I have 10 point defects in crystals that contain tellurium to choose from, and I want one with a change in volume per atom of -2.16 % within 0.10 %. I compute the change in volume per atom for one candidate at a time, with r2SCAN+D4 in the unnamed code.

Here are the known values of the distance to the site's neighbours for the candidates, taken from earlier calculations.

```
candidate,crystal structure,defect,mean distance to neighbours (Å)
ZnAg2SiTe4,I-4,"Bi-doped, cell of 40 atoms",2.9418
HgTe,zinc blende,12.5% As,2.5690
Sb3Te2,R-3m,"I-doped, cell of 65 atoms",3.3943
GaCuTe2,I-42d,"Cd-doped, cell of 40 atoms",2.7778
GaInCuAgTe4,I-4,20% Hg,2.8000
TeSe,P2,8.33% Sb,2.6708
Cd2TeSe,R3m,"Sb-doped, −1.2% biaxial strain in the (0001) plane, cell of 28 atoms",2.7430
Ga2TeSe2,I4_1md,"Sb-doped, cell of 30 atoms",2.6263
MgZn6Te7,R3m,"Al-doped, cell of 42 atoms",2.6812
In4TeSeS2,P3m1,"Bi-doped, −1.5% biaxial strain in the (0001) plane, cell of 32 atoms",2.8875
```

Among point defects in crystals that contain tellurium, earlier results show that a larger distance to the site's neighbours mostly goes with a larger change in volume per atom. I let this guide which candidate to try. First I calculated Bi-doped ZnAg2SiTe4, and the change in volume per atom is 2.34 %. Above target, so the next candidate is HgTe with 12.5% As, with a smaller distance to the site's neighbours of 2.5690 Å. It gives -3.40 %. From a linear estimate over the last two runs, the distance to the site's neighbours should be about 2.6495 Å. The closest remaining candidate is TeSe with 8.33% Sb at 2.6708 Å, which gives -2.10 %. With this result, I have found the crystal I was looking for, after three runs.